Which of 9 crystals of space group F-43m has a mean nearest-neighbour distance of 2.702 Å, within 0.020 Å? To find out, I calculated the mean nearest-neighbour distance for one candidate at a time. I used PBE in GPAW 26.7.0. The following table gives the mean atomic mass of each candidate, which is already known.

```json
[
  {"candidate": "BaNaZrBiO6", "mean atomic mass (u)": 55.65},
  {"candidate": "MgZnAl4S8", "mean atomic mass (u)": 32.44},
  {"candidate": "ScZrPt4", "mean atomic mass (u)": 152.75},
  {"candidate": "CsKMnH6", "mean atomic mass (u)": 25.89},
  {"candidate": "AlNiCuAg", "mean atomic mass (u)": 64.27},
  {"candidate": "Ti2CoSi", "mean atomic mass (u)": 45.69},
  {"candidate": "K2ZrZnSe4", "mean atomic mass (u)": 68.84},
  {"candidate": "SrLaTlWO6", "mean atomic mass (u)": 71.07},
  {"candidate": "InNiCuPd", "mean atomic mass (u)": 85.87}
]
```

The choice of candidate follows earlier results. For crystals of space group F-43m, the mean atomic mass and the mean nearest-neighbour distance mostly rise together. The search begins with CsKMnH6. Its mean nearest-neighbour distance is 1.979 Å. This is too low. The next choice is InNiCuPd, which has a higher mean atomic mass of 85.87 u. Its result is 2.674 Å. This result is too low. So the next candidate should have a higher mean atomic mass. I chose ScZrPt4, with a mean atomic mass of 152.75 u. It gives 2.807 Å. After three runs, no matching crystal was found. The search rule and the earlier results set the expected mean atomic mass between 85.87 u and 152.75 u. However, no untried candidate has a mean atomic mass in this interval. The nearest result belongs to InNiCuPd, with a value of 2.674 Å.